### Biaxial strain in the (0001) plane required for a given strain normal to the plane of Co2Cu (P-3m1)

Target: a strain normal to the plane of 1.203 % for Co2Cu (P-3m1), within 0.100 %. Variable: biaxial strain in the (0001) plane. Method: PBEsol in VASP 6.6.1. The settings at which a run can be performed are -2, -1, +1 and +2 %, and no intermediate values are available.

Starting point: +2 %, with a result of -1.109 %. So far the result is too low. It is known that a crystal that is stretched in a plane usually gets thinner across it. The next setting is therefore +1 %, and it yields -0.562 %. Fitting a straight line to the last two results puts the target near -2.2 %. The run is made at -2 %, the nearest available setting, and gives 1.156 %. The value is within the tolerance. The search ends.